Screening crystals that contain copper for a given maximum zone-centre phonon frequency without LO shift

Using SevenNet-0 in SevenNet, calculate the maximum zone-centre phonon frequency without LO shift of 12 crystals that contain copper one by one until one comes to 144.7 cm⁻¹ within 9.0 cm⁻¹.

The candidates and their mean nearest-neighbour distances, known from earlier runs:

| candidate | mean nearest-neighbour distance (Å) |
|---|---|
| Cu5Pt (C2/m) | 2.537 |
| Ni2CuS4 (spinel) | 2.270 |
| InCuO (Pma2) | 1.966 |
| Zr2Cu3Ag (P3m1) | 2.747 |
| AlNiCu (P3m1) | 2.467 |
| Cu2PtRh (C2/m) | 2.650 |
| CuAu3Sn4 (Pmma) | 2.800 |
| AlCuRh (Pmmm) | 2.499 |
| TiAlCoCu (P4mm) | 2.518 |
| CoCu7 (P-6m2) | 2.369 |
| KVCuN2 (P-4m2) | 2.135 |
| Cu2BrCl (Pmc2_1) | 2.360 |

Earlier results for crystals that contain copper show that those with a larger mean nearest-neighbour distance mostly have a lower maximum zone-centre phonon frequency without LO shift. Used this to choose the next candidate. For Cu5Pt, taken first, the calculated maximum zone-centre phonon frequency without LO shift is 235.9 cm⁻¹. Result above target. Next candidate Cu2PtRh, whose mean nearest-neighbour distance of 2.650 Å is larger. It gives 243.7 cm⁻¹. Cu2PtRh breaks the rule of thumb, moving away from the target. So the mean nearest-neighbour distance does not settle the matter by itself. Carrying on. Result above target. Next candidate CuAu3Sn4, whose mean nearest-neighbour distance of 2.800 Å is larger. It gives 148.4 cm⁻¹. This is the crystal sought (target 144.7 cm⁻¹). Search stopped after three runs.